### Screening crystals of space group P2_1 that contain sulfur for a target shear modulus

PET-OMat-S calculations in UPET, one candidate at a time, are used to find which of 9 crystals of space group P2_1 that contain sulfur reaches a shear modulus of 14.9 GPa within 3.0 GPa. Previously calculated mean nearest-neighbour distances of the candidates are given below.

| candidate | mean nearest-neighbour distance (Å) |
|---|---|
| Co2SbAsS2 | 2.337 |
| Ni2TeCS2 | 2.021 |
| Na5YSe2S2 | 2.763 |
| Ba2SnPbS4 | 2.804 |
| Ni2AsPS2 | 2.261 |
| Ru2Sb2TeS | 2.504 |
| Na5AlSe2S2 | 2.562 |
| Fe2SbAsS2 | 2.283 |
| Co2GeSeS2 | 2.275 |

For crystals of space group P2_1 that contain sulfur, earlier results link a larger mean nearest-neighbour distance mostly to a lower shear modulus. This guides the selection.

The calculation begins with Co2SbAsS2 and yields 80.0 GPa.

The result exceeds the target. Next is Ba2SnPbS4, with a larger mean nearest-neighbour distance of 2.804 Å, which yields 13.5 GPa.

The search stops here: this is the crystal sought.